Task: find the biaxial strain in the (110) plane that gives SiGe (zinc blende) a mean nearest-neighbour distance of 2.418 Å, within 0.001 Å. The answer comes from SCAN calculations done in VASP. Runs can only be done at 0, +1.2, +2.4 and +3.6 %.

At 0 %, the first value is 2.402 Å.

The current result is too low, and stretching a crystal usually moves its atoms apart. The search therefore continues with +1.2 %, which gives 2.410 Å.

A straight line through the last two points crosses the target at about +2.4 %. Of the available settings, +2.4 % is nearest. It gives 2.418 Å.

This result is close enough to the target, so no further run is needed.